Among 12 crystals of space group C2, the aim is to find one with a mean nearest-neighbour distance of 2.50 Å, within 0.04 Å, by calculating the mean nearest-neighbour distance with LDA in VASP for one candidate after another.

Listed below is the mean atomic mass of every candidate, which is known in advance.

```
candidate     mean atomic mass (u)
Ga2Cu2Se3S                    66.9
SiGe3O8                       31.2
Al2GaInB2Sb6                  82.6
HfTiSi3Ge                     63.9
BiSbTe3                      142.7
CO2                           14.7
SnO2                          50.2
SiO2                          20.0
Al5GaSb4As2                   70.1
Al3Ag5                        77.5
Si11Ge                        31.8
GeO2                          34.9
```

Among crystals of space group C2, a higher mean atomic mass has mostly gone with a larger mean nearest-neighbour distance in earlier results, and this guides the search.

For Si11Ge, the first candidate, the result is 2.35 Å. The value falls short, so the choice falls on a higher mean atomic mass: GeO2 (34.9 u) yields 1.76 Å. For GeO2, the result moved away from the target, against the rule of thumb, so the mean atomic mass is evidently not all that counts. The search goes on. Next, because the value is too low, comes Al2GaInB2Sb6, whose mean atomic mass of 82.6 u is higher. Its result is 2.50 Å. Since this is within the tolerance of the target value, this crystal is the one that was looked for, found after three runs.